The task is to pick out, from 9 films with (010) faces, a crystal whose electron affinity is 2.9 eV within 0.1 eV. Each candidate is calculated in turn with HSE06, using VASP 6.6.1. The crystal structures were relaxed beforehand with a different method, PBEsol. We already have the band gap of each candidate from earlier calculations. I have listed them here:

| candidate | crystal structure | film | band gap (eV) |
|---|---|---|---|
| CaH2(010) | Pnma | 3.5 Å | 4.516 |
| InTe(010) | C2/m | 4.4 Å | 1.297 |
| HfSnS3(010) | Pnma | 7.4 Å | 2.228 |
| Al2BAs3(010) | – | 11 Å, As at the surface | 1.210 |
| Ga3SbAsP(010) | Imm2 | 4.1 Å | 1.640 |
| PtI2(010) | P2_1/c | 17.0 Å | 1.135 |
| AlBN2(010) | Pmc2_1 | 5.0 Å | 2.978 |
| CsPbI3(010) | Pnma | 9.5 Å | 3.499 |
| Si2Ge3Sn(010) | Cm | 6.1 Å, H-capped | 2.132 |

For films with (010) faces, earlier results suggest that the band gap and the electron affinity mostly move in opposite directions: a larger band gap tends to mean a smaller electron affinity. I chose the candidates with this in mind. Starting with Al2BAs3(010), the result was 3.8 eV. Since the result is above the target, I moved to a larger band gap and took HfSnS3(010) (2.228 eV), which gave 4.1 eV. Here the rule of thumb failed: HfSnS3(010) moved the result away from the target. Other things besides the band gap play a part, and the search went on. Since the result is above the target, I moved to a larger band gap and took CsPbI3(010) (3.499 eV), which gave 2.7 eV. A linear estimate from the last two results points to a band gap of about 3.317 eV. I took AlBN2(010), the nearest of those left with 2.978 eV, and got 2.9 eV. Since that is close enough to 2.9 eV, this crystal is the one the search was meant to find, and the search ends after four runs.